Among 15 crystals that contain nitrogen, we look for one whose density comes to 5.962 g/cm³, with a tolerance of 0.400 g/cm³. We compute the density candidate by candidate, using SevenNet-0 in SevenNet 0.13.0. The table below lists the known mean atomic mass of each candidate.

| candidate | structure | mean atomic mass (u) |
|---|---|---|
| Ta4N5 | I4/m | 88.20 |
| GaIn6N7 | R3m | 61.19 |
| Mg6SbPN2 | P4/mmm | 32.66 |
| ScBN2 | C2/m | 20.95 |
| AlGaInN3 | I4mm | 42.26 |
| HfTiN2 | R-3m | 63.59 |
| Zr4CN3 | C2/m | 52.37 |
| Al5GaP3N3 | Cm | 28.30 |
| Li16Ta2N8O | R-3 | 22.26 |
| HfTiN | Cmmm | 80.12 |
| ZrHfTi4N6 | C2/m | 45.44 |
| ScAl2GaN4 | P4/mmm | 28.08 |
| AlBPN | P3m1 | 20.69 |
| ZrHf6MoN4 | Imm2 | 109.51 |
| Al3InN4 | P3m1 | 31.47 |

Among crystals that contain nitrogen, a higher mean atomic mass mostly goes with a higher density, according to earlier results. This guides which candidate I pick next. The search opens with Zr4CN3, which gives 6.947 g/cm³. This is above the target, so we pick a crystal with a lower mean atomic mass next: ZrHfTi4N6, with a mean atomic mass of 45.44 u. It gives 7.253 g/cm³. The result for ZrHfTi4N6 moves away from the target, against the rule of thumb, so the mean atomic mass is not all that counts. We continue the search. With the result above the target, we turn to a lower mean atomic mass. The candidate Mg6SbPN2 has a mean atomic mass of 32.66 u and gives 3.462 g/cm³. A straight line through the last two results places the target at a mean atomic mass of about 41.09 u. Of the remaining candidates, AlGaInN3 comes closest (42.26 u), and it gives 6.220 g/cm³. This matches 5.962 g/cm³ within the tolerance, so the search ends here after four runs.